The task is to find the pressure at which the Drude plasma energy of Y2C (R-3m) reaches 2.87 eV, within 0.01 eV. This is answered by calculations with PBEsol in VASP. Calculations can be carried out only at the following settings: 0, 1.5, 3, 4.5 and 6 GPa.

At 0 GPa, the first calculation yields 2.62 eV. The first run, at the extreme setting, gave a value that was too low, which leaves only one direction open. The run at 1.5 GPa comes next and yields 2.72 eV. The last step was in the right direction but not large enough, and the next run, at 4.5 GPa, gives 2.82 eV. A straight line through the last two runs reaches the target at about 6.0 GPa. The nearest available setting is 6 GPa, which gives 2.88 eV. This is within the tolerance, and the search ends here.